Biaxial strain in the (001) plane as a control on the volume per atom of KNi2Se2 (I4/mmm)

We sought the biaxial strain in the (001) plane at which the volume per atom of KNi2Se2 (I4/mmm) reached 19.36 Å³ to within 0.02 Å³, using PBEsol calculations in VASP 6.6.1. The available runs covered 0, +0.8, +1.6 and +2.4 % and no other settings.

The search began at 0 %, with a result of 19.24 Å³. +1.6 % came next and gave 19.41 Å³. It was chosen because the value had been too low and stretching a crystal usually gives it more volume.

From a straight line through the last two points, the target lay at about +1.13 %. The run at +0.8 %, the nearest setting, gave 19.32 Å³. The target of 19.36 Å³ fell between the results of two adjacent settings, +0.8 % and +1.6 %. Neither was within the tolerance, so the search found no setting. The closest result, 19.32 Å³, came from +0.8 %. A linear estimate placed the target near +1.16 %.

The table below lists all runs described above, in the order in which they were made.

| strain (%) | volume per atom (Å³) |
|---|---|
| 0 | 19.24 |
| 1.6 | 19.41 |
| 0.8 | 19.32 |